## Searching among crystals that contain strontium for a given formation energy

The task: find which of 13 crystals that contain strontium reaches a formation energy of −1.185 eV/atom, within 0.100 eV/atom, calculating one candidate at a time with PBE in VASP.

For each candidate, the mean nearest-neighbour distance is known from earlier calculations:

| candidate | structure | mean nearest-neighbour distance (Å) |
|---|---|---|
| SrCaHf2O6 | P4/mmm | 2.2297 |
| SrMg2Sb2 | P-3m1 | 2.9946 |
| BaSrSn | Imm2 | 3.5175 |
| SrTiO3 | P4mm | 2.0772 |
| SrGaSi | Pmma | 2.7179 |
| Sr3CaMg8 | P3m1 | 3.3335 |
| SrCu3Ru4O12 | Im-3 | 1.9946 |
| Sr2CuWO6 | Fm-3m | 2.1251 |
| Sr2ZrRuO6 | P4/mmm | 2.1776 |
| BaSr3Sc2Nb2O12 | P4mm | 2.1569 |
| SrSnO3 | Pnma | 2.1810 |
| SrAlInS4 | Ama2 | 2.4247 |
| Sr3Zr2SnO9 | P4/mmm | 2.2388 |

For crystals that contain strontium, earlier results link a larger mean nearest-neighbour distance to a higher formation energy in most cases, which guides the choice of candidate.

1. Calculated first, Sr2CuWO6 gives −2.229 eV/atom.
2. Too low. Moving to a larger mean nearest-neighbour distance, the next candidate is SrGaSi (2.7179 Å), which yields −0.427 eV/atom.
3. The last two results, joined by a straight line, suggest a mean nearest-neighbour distance of about 2.4685 Å. Among the rest, SrAlInS4 (2.4247 Å) is nearest. It gives −1.245 eV/atom.

SrAlInS4 gives −1.245 eV/atom, which meets the target.